# Tuning the uniaxial stress of Si3SnC4 (Amm2) through the strain along [100] under uniaxial stress

We want to know the strain along [100] under uniaxial stress for which the uniaxial stress of Si3SnC4 (Amm2) comes to 2.96 GPa within 0.60 GPa. Calculations with GFN1-xTB, carried out in tblite, will tell us. You are limited to the settings -1.6, -0.8, +0.8 and +1.6 %, and no runs can be made at values in between.

A first run at +1.6 % gives a value of 5.41 GPa. Since the value is too high and more stretching needs more tensile stress, there is no need to test settings on the other side. The next run, at +0.8 %, produces 2.74 GPa. This lies within the tolerance of the target, so the search ends here. An interpolation between the runs places the exact value of 2.96 GPa at about +0.866 %.